The search covers 15 crystals that contain oxygen. Target: a band gap of 3.830 eV, within 0.200 eV. Each run is one rSCAN calculation in GPAW 26.7.0 for one candidate. The atomic positions and cells were first relaxed with LDA. For every candidate, we already know the mean atomic mass:

```
candidate         structure  mean atomic mass (u)
TaSbO5                   Pm                    55
YTaO4                 P-4m2                    56
TaNbO5                   Pm                    51
Si3GeO8                 R3m                    24
TiO2               P4_2/nmc                    27
Al2O3                  R-3c                    20
Si3SnO8                 R3m                    28
BaSnO3     cubic perovskite                    61
TaGaO4               P3_121                    52
BaZrO3     cubic perovskite                    55
TaVO5                    Pm                    45
ScGaIn2O6                R3                    44
GaPO4                P3_121                    27
LuTaO4                P-4m2                    70
SnO2               P4_2/nmc                    50
```

Among crystals that contain oxygen, earlier results link mean atomic mass and band gap: those with a higher mean atomic mass mostly have a smaller band gap. This helps us pick.

The search begins with SnO2, which gives 1.777 eV. This is too low. So the next crystal should have a lower mean atomic mass. We take Si3SnO8, with mean atomic mass 28 u. It gives 3.980 eV. This is the crystal we wanted. It took two runs.